Screening crystals that contain phosphorus for a target minimum direct gap

Among 12 crystals that contain phosphorus, we look for a minimum direct gap of 0.613 eV. Anything within 0.080 eV will do. The minimum direct gap comes from BLYP calculations in VASP 6.6.1, done for one candidate after another. The crystal structures were relaxed beforehand, with PBEsol.

The table below lists the mean atomic mass of each candidate. These values are already known.

```
candidate          mean atomic mass (u)
AlGa2AsP2 (P3m1)                  50.55
ScBAsP (R3m)                      40.42
P2O5 (Fdd2)                       20.28
AlP (wurtzite)                    28.98
P2Se5 (Fdd2)                      65.26
BeSnP2 (I-42d)                    47.42
Al2GaIn2P5 (R3m)                  50.82
Ba8P4H2O (I4/mmm)                 82.70
Al5AsP4 (R3m)                     33.37
In5AsP4 (R3m)                     77.29
Ga5AsP4 (R3m)                     54.74
P2S5 (Fdd2)                       31.75
```

Here a rule from crystals that contain phosphorus helps. As the mean atomic mass goes up, the minimum direct gap mostly goes down in these crystals. We choose accordingly. First up: P2O5. We get a minimum direct gap of 5.465 eV. Above the target, so the next candidate should have a higher mean atomic mass. Ba8P4H2O, at 82.70 u, gives 0.658 eV. This crystal is the one we were looking for.